Among 11 crystals of space group P2/m, which one has a shear modulus of 99.60 GPa, to within 5.00 GPa? Each candidate is calculated in turn with MACE-MPA-0, using MACE. Earlier calculations have already provided the mean nearest-neighbour distance for all the candidates, which are listed here.

```
candidate,mean nearest-neighbour distance (Å)
PdPtS2,2.343
Y2Sc2AlInP6,2.701
Y2Sc2AlInN6,2.270
NiCuSe2S2,2.307
TiNb3,2.827
TiTa2VC4,2.164
AlInCu2O4,1.910
HfWTe2Se2,2.664
Y2Sc2AlInAs6,2.788
Zr5TiV2C4N4,2.210
FeNiPdPt,2.662
```

Previous work on crystals of space group P2/m shows that a larger mean nearest-neighbour distance mostly comes with a lower shear modulus, which gives us a sensible order in which to try the candidates. The first candidate is HfWTe2Se2, whose shear modulus comes out at 17.17 GPa. The value lies below the target, and the next choice is therefore Y2Sc2AlInN6, with a smaller mean nearest-neighbour distance of 2.270 Å. Its result is 107.96 GPa. A linear estimate from the last two results suggests a mean nearest-neighbour distance of about 2.306 Å. Among those left, NiCuSe2S2 is nearest, with 2.307 Å. Its result is 26.04 GPa. Over three runs, no crystal matched. Taking the results and the search rule together, the mean nearest-neighbour distance of the crystal sought ought to lie between 2.270 Å and 2.307 Å. No candidate left untried has a value in that range, so the search ends here. The best result was 107.96 GPa, for Y2Sc2AlInN6.